The question is which of 8 crystals of space group Cc that contain nitrogen reaches a band gap of 3.352 eV to within 0.070 eV. Candidates are calculated one after another with G0W0@PBEsol in VASP. The crystal structures had been relaxed beforehand with r2SCAN.

For each candidate the mean atomic mass is known in advance. The table gives these values.

```
candidate   mean atomic mass (u)
Si3Ge2SnN8                  32.9
HfSi3Ge2N8                  37.1
Si3Sn3N8                    39.5
ZnInSiN3                    41.7
ZrSi3Ge2N8                  30.9
YZnSiN3                     37.4
Si3Ge3N8                    29.6
Si3GeSn2N8                  36.2
```

The choice is guided by earlier results for crystals of space group Cc that contain nitrogen: in most of them, a higher mean atomic mass is accompanied by a smaller band gap.

First to be calculated is Si3Ge3N8, with 4.968 eV.

The result exceeds the target. The next candidate therefore has a higher mean atomic mass: HfSi3Ge2N8 (37.1 u), which gives 4.514 eV.

This is too high, so a crystal with a higher mean atomic mass is taken next: Si3Sn3N8, with 39.5 u. It gives 2.613 eV.

Linear estimate from the last two results: a mean atomic mass of about 38.6 u. The closest candidate left is YZnSiN3, at 37.4 u, which gives 3.364 eV.

The crystal sought has thus been found, and the search is complete.